**Search over pressure for a target mean nearest-neighbour distance of Al4Sb2PN (R3m)**

Which pressure gives Al4Sb2PN (R3m) a mean nearest-neighbour distance of 2.293 Å, within 0.001 Å? Runs with r2SCAN in the unnamed plane-wave code settle it. The available settings are 0, 0.5, 1 and 2 GPa, and no others.

The first run, at 0 GPa, gives 2.301 Å. So far the result is too high, and pressure usually brings the atoms closer together. The search therefore moves to 0.5 GPa and obtains 2.297 Å. From a straight line through the last two points, the target lies at about 1.00 GPa. At 1 GPa, the nearest available setting, the run gives 2.293 Å. That meets the target 2.293 Å within the tolerance. Search complete after three runs.